## Locating the pressure at which AlB4As2N3 (Cm) reaches a target lattice parameter b

The aim is to find the pressure that brings the lattice parameter b of AlB4As2N3 (Cm) to 6.7877 Å, within 0.0300 Å. We answer this with r2SCAN+D3(BJ) in VASP 6.6.1. The available settings are limited to 0, 1, 2, 3 and 4 GPa.

A first run at 4 GPa gives a value of 6.3932 Å.

We know that pressure usually shortens the lattice parameters. As the present value is too low, the search continues with 2 GPa and obtains 6.6303 Å.

A straight line through the last two runs reaches the target at about 0.7 GPa. The nearest available setting is 1 GPa, which gives 6.7890 Å.

This lies within the tolerance of the target, and the search ends here.